# Crystals of space group R3m that contain nitrogen screened by minimum optical phonon frequency

This search goes through 11 crystals of space group R3m that contain nitrogen to find a minimum optical phonon frequency of 70.9 cm⁻¹, within 5.0 cm⁻¹. One candidate is calculated at a time, using PBEsol in the unnamed code.

The table below gives the bulk modulus of every candidate, taken from earlier calculations.

| candidate | bulk modulus (GPa) |
|---|---|
| AlGa4N5 | 191.03 |
| NbRuCN | 270.16 |
| Y2ScAlN4 | 192.09 |
| Al5AsP3N | 91.09 |
| AlGa3InN5 | 175.37 |
| In5AsP3N | 69.10 |
| ZrAlCN | 224.76 |
| Y2ScInN4 | 180.55 |
| ZnSiN2 | 185.55 |
| Ga5AsP3N | 87.94 |
| Al3GaInN5 | 180.54 |

Earlier results for crystals of space group R3m that contain nitrogen show that those with a higher bulk modulus mostly have a higher minimum optical phonon frequency. This guides the choice of the next candidate.

1. First comes Ga5AsP3N, with a minimum optical phonon frequency of 49.8 cm⁻¹.
2. Too low. The search moves to a higher bulk modulus and takes Al5AsP3N (91.09 GPa). Its result is 59.9 cm⁻¹.
3. Since the value is too low, AlGa3InN5 is chosen next for its higher bulk modulus, 175.37 GPa. It gives 69.6 cm⁻¹.

This is the crystal the search was aiming for.